We have 13 crystals that contain sulfur. We want one whose density is 4.7 g/cm³, give or take 0.1 g/cm³. The density comes from optB88-vdW calculations in CP2K, one crystal after another.

For every candidate, we already know the mean atomic mass:

```
candidate     structure  mean atomic mass (u)
PtSeS            P2_1/m                   102
W3MoS8             Imm2                    75
Ba2C2S2IN2Cl         Pm                    55
Ge3SnSe2S2           Pm                    70
NbWSe3S            P3m1                    91
PbS           rock salt                   120
Cd2Pb2TeS3          R3m                   108
ZrSnSe2S2          P3m1                    72
SnS2               Pa-3                    61
Cu2ZnSnS4         I-42m                    55
W2SeS3               Cm                    90
NbReSe2S2         P-6m2                    84
GaInS2            P-3m1                    62
```

Earlier results for crystals that contain sulfur give a useful rule. A higher mean atomic mass mostly comes with a higher density. So the mean atomic mass guides the choice. We calculate PbS first. It gives 7.1 g/cm³. Too high. We move to a lower mean atomic mass and pick W2SeS3, whose mean atomic mass is 90 u. This gives 7.9 g/cm³. For W2SeS3, the value moved the wrong way. The mean atomic mass alone does not decide the result. We continue. Since the result is too high, we choose a crystal with a lower mean atomic mass. This is Ba2C2S2IN2Cl, at 55 u. Its result is 3.6 g/cm³. A straight line through the last two results puts the target at a mean atomic mass of about 64 u. Of the remaining candidates, GaInS2 comes nearest (62 u). It gives 4.2 g/cm³. From a straight line through the two most recent points, a mean atomic mass of about 68 u is expected to meet the target. Among those left, Ge3SnSe2S2 (70 u) is nearest, and its result is 4.7 g/cm³. This is the crystal we wanted. It took five runs.